We look for the biaxial strain in the (0001) plane that brings the density of Al2Co2Cu (R-3m) to 6.32 g/cm³ (tolerance 0.02 g/cm³), using PBE in VASP. Runs are possible only at -3.6, -2.4, -1.2 and 0 %.

At 0 %, the first result is 6.12 g/cm³. With the value too low, the search turns to -2.4 %, because stretching a crystal usually lowers its density. The run gives 6.33 g/cm³. The value falls within the tolerance. No further run is needed. Interpolation between the runs gives about -2.29 % for exactly 6.32 g/cm³.